### Te (Pm-3m): setting the pressure by volume per atom

For Te (Pm-3m), runs with BLYP in VASP search for the volume per atom that brings the pressure to -2.3 GPa, within 0.4 GPa. Sampling is restricted to 31.468, 37.189, 38.62 and 40.051 Å³, with nothing in between.

With 31.468 Å³ as the starting point, the value is 6.9 GPa.

Next is 38.62 Å³, chosen because a smaller volume means a higher pressure and the value so far is too high. It gives -2.4 GPa.

This falls within the tolerance, so the search for -2.3 GPa ends with two runs.